Search among crystals that contain tellurium for a target maximum zone-centre phonon frequency without LO shift

The aim is to find, among 8 crystals that contain tellurium, one with a maximum zone-centre phonon frequency without LO shift of 320.1 cm⁻¹ within 7.0 cm⁻¹. Candidates are calculated one at a time with SevenNet-0+D3(BJ) in SevenNet 0.13.0. The volume per atom of every candidate is known from previous calculations and is tabulated as follows.

| candidate | structure | volume per atom (Å³) |
|---|---|---|
| MgCd2HgTe4 | Pm | 34.45 |
| WTeSe | P-3m1 | 22.44 |
| Al4TeSeS2 | P3m1 | 23.98 |
| Ga4TeSe3 | P3m1 | 25.90 |
| GaInTeSe | P-6m2 | 29.46 |
| BiSbTe3 | Cm | 32.45 |
| Bi2Sb4Te7Se2 | Cm | 30.91 |
| WTeS | P-3m1 | 20.27 |

Earlier results for crystals that contain tellurium show that those with a larger volume per atom mostly have a lower maximum zone-centre phonon frequency without LO shift. This guides the choice of candidates.

1. For the first candidate, Bi2Sb4Te7Se2, the maximum zone-centre phonon frequency without LO shift is found to be 166.7 cm⁻¹.
2. The value lies below the target. The next candidate has a smaller volume per atom: WTeSe, at 22.44 Å³, which gives 239.7 cm⁻¹.
3. The result falls short of the target, so the search turns to a smaller volume per atom. With WTeS, whose volume per atom is 20.27 Å³, the value is 351.5 cm⁻¹.

The search ends here without a match. On the results so far and the rule guiding the search, the sought crystal should have a volume per atom between 20.27 Å³ and 22.44 Å³, but none of the untried candidates falls in that range. The nearest result was that of WTeS, at 351.5 cm⁻¹.